**Searching crystals that contain zinc for a target volume per atom**

We calculate the volume per atom of 12 crystals that contain zinc one after another, with MACE-MPA-0 in MACE, until one lands within 0.500 Å³ of 11.911 Å³. The mean atomic mass of each candidate, known beforehand, appears below.

| candidate | structure | mean atomic mass (u) |
|---|---|---|
| Mg3ZnCd2O6 | P1 | 38 |
| Zn2AgAu | Heusler | 109 |
| La2ZnNiO6 | R-3 | 50 |
| Zn5GeO6 | P3m1 | 41 |
| Mg2Zn2GeSn3O12 | R3 | 40 |
| MgZn5S6 | R3 | 45 |
| Mg2Zn2CdS5 | Imm2 | 45 |
| Mg2ZnCdO4 | C2/m | 36 |
| ZnIn4CdS8 | F-43m | 64 |
| HfZnCdSnO6 | R3 | 57 |
| ZnSnO2 | R-3m | 54 |
| Mg2ZnCdO4 | Pmm2 | 36 |

The choice follows a trend seen in earlier results for crystals that contain zinc. Those with a higher mean atomic mass mostly have a larger volume per atom.

1. The first calculation treats ZnSnO2 and yields 13.244 Å³.
2. Since the value is too high, we choose La2ZnNiO6, whose mean atomic mass is lower at 50 u. Its result is 11.968 Å³.

That is within the tolerance, so this crystal is the one sought. The search stops here.